This entry records a search for the biaxial strain in the (001) plane at which Al2NiRu (P4/mmm) has a mean nearest-neighbour distance of 2.5917 Å, to within 0.0020 Å. All runs use PET-OMat-S in UPET. It should be recorded that runs were possible at 0, +1, +2 and +3 % and at no other settings.

The series began at 0 %, with a result of 2.5562 Å. Since the value so far is too low and stretching a crystal usually moves its atoms apart, the search continued with +1 %. This run gave 2.5672 Å. According to a linear estimate based on the last two runs, the target lies at about +3.2 %. The nearest possible setting is +3 %, and it gave 2.5926 Å. The target is thus met within the tolerance, and the search concludes.